## Which pressure brings the lattice parameter c of K2Sr8Si3S5 (Fmm2) to its target value

Our aim was to locate the pressure at which K2Sr8Si3S5 (Fmm2) has a lattice parameter c of 11.08 Å, allowing a deviation of 0.01 Å, and we did this through a series of PBE calculations in SIESTA 5.4.2. Our runs are restricted to 0, 0.5, 1 and 1.5 GPa, which means any answer must come from among these points.

We began at 0 GPa and obtained 11.16 Å. The value obtained so far was too high, and since pressure usually shortens the lattice parameters, the search moved to 0.5 GPa, which gave 11.08 Å. That is close enough to the target of 11.08 Å, and no further runs were needed.